**Finding the pressure at which Nb3Sb2 (R-3m) reaches a wanted lattice parameter c**

This search targets a lattice parameter c of 21.2883 Å (within 0.0100 Å) for Nb3Sb2 (R-3m), varying the pressure. All runs use r2SCAN+D3(BJ)-ATM in the unnamed code. Runs can be performed at 0, 1, 2 and 4 GPa, but not at any intermediate setting.

We start at 0 GPa, which gives 21.5542 Å. Because pressure usually shortens the lattice parameters, a value that is too high points toward 2 GPa. That run gives 21.4181 Å.

Drawing a straight line through the latest two points puts the target near 3.9 GPa. At 4 GPa, the closest setting, the result is 21.2894 Å. This is within the tolerance, so the search ends here after three runs.